The question is at which biaxial strain in the (0001) plane the volume per atom of Zn2GaInO5 (P6_3/mmc) reaches 12.477 Å³, within 0.030 Å³. I approached it with PBE calculations in VASP. Runs are possible at 0, +1.5, +3 and +4.5 % and at no other settings.

At 0 %, the calculation gives 12.269 Å³. At this point the result is too low. It is known that stretching a crystal usually gives it more volume, so the search moves to +1.5 %. This gives 12.469 Å³. This agrees with 12.477 Å³ within the tolerance, so no further runs are needed.